### How the pressure sets the density of Cs2HgPbBr6 (P4/mmm)

Suppose we need the density of Cs2HgPbBr6 (P4/mmm) to be 4.758 g/cm³, to within 0.050 g/cm³. At which pressure does that happen? Calculations with PBE in VASP can tell us. You cannot pick any value you like here. Runs are possible at 0, 1.5, 3 and 6 GPa, and at no other settings.

The first calculation, at 6 GPa, gives 5.779 g/cm³. So far the value is too high. Since pressure raises the density, the next setting should lie on the side this points to, so we try 1.5 GPa. It gives 5.100 g/cm³.

A straight line through the last two runs reaches the target at about -0.8 GPa. The nearest available setting is 0 GPa, which gives 4.776 g/cm³. Here the result matches the target of 4.758 g/cm³ within the tolerance, and the search ends.